Finding a crystal of a chosen Young's modulus among crystals of space group P-43m

Which of 8 crystals of space group P-43m has a Young's modulus of 43.12 GPa, within 3.00 GPa? Candidates are calculated one after another with PBE+D3, run in CP2K 2026.2. Earlier calculations give the following values of mean nearest-neighbour distance for the candidates.

```
candidate  mean nearest-neighbour distance (Å)
Ga4Sb3P                                 2.5278
Ga4SbP3                                 2.4330
Cd4Se3S                                 2.5954
B4SbAs3                                 2.1172
Al4SbAs3                                2.5124
CuAg3I4                                 2.7056
Cd4SeS3                                 2.5624
Cd3HgTe4                                2.8381
```

Among crystals of space group P-43m, a larger mean nearest-neighbour distance has mostly gone with a lower Young's modulus in earlier results. The choice is guided by this. For CuAg3I4, taken first, the Young's modulus is 13.89 GPa. The result is too low, so a crystal with a smaller mean nearest-neighbour distance is taken next: Cd4Se3S, with 2.5954 Å. It gives 38.77 GPa. A straight line through the last two points meets the target at a mean nearest-neighbour distance of about 2.5761 Å. Cd4SeS3 is taken as nearest, at 2.5624 Å, and gives 41.87 GPa. The target of 43.12 GPa is met by this crystal. The search is complete after three runs.